### MnFeNi (P3m1): matching a target mean nearest-neighbour distance by adjusting the shear strain between [0001] and [1-100]

Using GPAW 26.7.0 with PBEsol, we search for the shear strain between [0001] and [1-100] at which MnFeNi (P3m1) has a mean nearest-neighbour distance of 2.376 Å, to within 0.002 Å. Runs can be done at 0, +1.8, +3.6 and +5.4 %, but not at any setting in between or beyond.

We start at 0 % and get 2.379 Å. The first run used the setting at one end of the range, and its value came out too high. That leaves only settings on one side, so the next run uses +3.6 %. It gives 2.363 Å. Since the results at 0 % and +3.6 % bracket the target, we try +1.8 %, which lies between them, and get 2.371 Å. No setting hits the target. The target of 2.376 Å lies between the results for 0 % and +1.8 %, which are neighbouring settings, but neither is close enough. The nearest is 0 % with 2.379 Å. A straight line between the two results reaches the target at about +0.7 %.